Finding the right biaxial strain in its plane for a chosen band gap in ZrHfSe2S2 (single layer)

At which biaxial strain in its plane does the band gap of ZrHfSe2S2 (single layer) reach 1.576 eV, within 0.020 eV? Calculations with HSE06@PBE in GPAW can answer this. The atom positions and cell shapes come from an earlier relaxation with PBE. Runs were possible at a fixed set of settings only. These were -1, 0, +1 and +2 %.

We start at 0 %. The result is 1.450 eV.

This falls short of the target. A single run cannot show the trend, so we test −1 %. It gives 1.310 eV.

A linear estimate from the last two results points to about +0.9 %. We run the closest setting, +1 %, and get 1.581 eV.

This is close enough to the target of 1.576 eV. The search stops after three runs.

The following table gathers the runs described above, in the order they were done.

```
strain (%),band gap (eV)
0,1.450
-1,1.310
1,1.581
```